Strain along [1-100] under uniaxial stress required for a given band gap of Li2TaNbO6 (R3)

The aim is to find the strain along [1-100] under uniaxial stress at which Li2TaNbO6 (R3) has a band gap of 3.32 eV, within 0.01 eV. The band gap is calculated with PBEsol in Quantum ESPRESSO 7.5. Only the settings 0, +1.5, +3 and +4.5 % are accessible to the calculations.

Run 1 is made at 0 %. Result: 3.50 eV. Because the starting setting lies at the edge of the range and its result is too high, the remaining settings all lie on one side. Of these, +3 % is run next and yields 3.38 eV.

A straight line through the two latest results gives about +4.5 %. The nearest setting that can be used is +4.5 %. It gives 3.32 eV. The result matches 3.32 eV within the tolerance. The search ends here.